# Finding the share of In replaced by Ti that gives In2O3 (R-3c) a target formation energy

At what share of In replaced by Ti does the formation energy of In2O3 (R-3c) reach -2.0032 eV/atom, within 0.0700 eV/atom? We answer this with MACE-MPA-0 calculations in MACE. Only 0, 25, 50, 75 and 100 % can be used as settings for the runs.

A first calculation at 0 % yields -1.7239 eV/atom. Starting from an extreme setting gave a value above the target. That leaves only the settings on one side, and 50 % comes next, at -2.3216 eV/atom. A straight line through the last two runs reaches the target at about 23 %. The nearest available setting is 25 %, which gives -2.0149 eV/atom. That meets the tolerance, and the search finishes after three runs.